The question addressed here was at which biaxial strain in the (0001) plane the volume per atom of GdYP2 (R-3m) would equal 23.739 Å³ to within 0.070 Å³. It was answered with PET-OMat-S calculations in UPET. The grid of settings comprised -2.4, -1.2, 0, +1.2 and +2.4 % only.

At -2.4 %, the initial calculation yielded 22.556 Å³. The run so far had given a value that was too low. The next setting, 0 %, was taken on the side indicated because stretching a crystal usually gives it more volume. It yielded 23.227 Å³.

The last step had moved in the right direction but not far enough, so the next run was made further on, at +2.4 %. It gave 23.880 Å³. The target was bracketed by 0 % and +2.4 %, and a run at +1.2 % in between gave 23.553 Å³. The search ended without a suitable setting. The results for the neighbouring settings +1.2 % and +2.4 % bracketed the target of 23.739 Å³, yet both lay outside the tolerance. Of the two, +2.4 % came closest, giving 23.880 Å³, and a straight line between them reached the target at roughly +1.9 %.